I now ask what pressure brings the band gap of RbBr (rock salt) to 6.85 eV, allowing a tolerance of 0.02 eV. To find out, I carried out a series of G0W0@PBE calculations in ABINIT. The geometries come from an earlier relaxation with r2SCAN. Calculations are available only at the following settings: 0, 1, 2, 3 and 4 GPa.

At 3 GPa, the starting point, the result is 7.02 eV.

This is too high. Since one run does not tell me in which direction to move, I made a second run at 4 GPa, which gives 7.10 eV.

From the last two runs, a linear estimate puts the target at roughly 0.9 GPa. At 1 GPa, the nearest available setting, the result is 6.84 eV.

With this result inside the tolerance, no further runs are needed. The search took three runs.

The table below lists all the runs described above, in the order in which I made them.

```json
[
  {"pressure (GPa)": 3, "band gap (eV)": 7.02},
  {"pressure (GPa)": 4, "band gap (eV)": 7.10},
  {"pressure (GPa)": 1, "band gap (eV)": 6.84}
]
```